The question is which of 11 crystals of space group R3 has a band gap of 3.085 eV, within 0.200 eV. The band gap is calculated for one candidate at a time, with r2SCAN in VASP 6.6.1.

We already have the formation energy of each candidate from earlier calculations. The values are as follows.

```
candidate    formation energy (eV/atom)
LuYScAlO6                        -3.639
NaFeSb2O6                        -1.604
Y2AlInO6                         -3.210
SrHfFe2O6                        -2.637
YAlIn2O6                         -2.672
CoNi3Si4                         -0.424
Rh3IrSb4Se4                      -0.623
Ge7Te6Se                         -0.048
Ta3MoO6                          -2.191
Y2GaInO6                         -2.861
Ga2AsN3                           0.067
```

Earlier results for crystals of space group R3 help here. In them, formation energy and band gap mostly move in opposite directions. The choice of candidate follows from this. We start with Y2AlInO6. The calculation gives 4.504 eV. The value is too high. We therefore choose a crystal with a higher formation energy. That crystal is Ta3MoO6, with -2.191 eV/atom. It gives 0.000 eV. A linear estimate from the last two results points to a formation energy of about -2.889 eV/atom. The closest remaining candidate is Y2GaInO6, with -2.861 eV/atom. Its result is 3.470 eV. Drawing a straight line through the two latest results gives a formation energy of about -2.787 eV/atom. The nearest candidate left is YAlIn2O6, with a formation energy of -2.672 eV/atom. Its result is 2.976 eV. The result lies within the tolerance. So this is the crystal sought.